The biaxial strain in the (0001) plane at which the strain normal to the plane of Hf7CN6 (R-3m) reaches 1.5 %, within 0.2 %, is determined from r2SCAN calculations performed with VASP 6.6.1. No settings other than -2, -1, +1 and +2 % were available for the calculations.

The search is started at -1 %, where 0.8 % is obtained. -2 % was tried next, because the value so far was too low and a crystal that is stretched in a plane usually gets thinner across it. It gave 1.6 %. The target of 1.5 % is thus met within the tolerance, and no further runs were required.